At what pressure is the lattice parameter a of InN (zinc blende) 4.848 Å, to within 0.007 Å? We find out with rSCAN calculations in GPAW 26.7.0. Runs are possible only at 0, 5, 10 and 15 GPa.

The first run, at 0 GPa, gives 4.987 Å. With the value too high, the search turns to 5 GPa, because pressure usually shortens the lattice parameters. The run gives 4.933 Å. By a straight line through the two latest runs, the target falls at about 12.9 GPa. The closest setting, 15 GPa, yields 4.844 Å. This meets the target of 4.848 Å within the tolerance, and the search stops.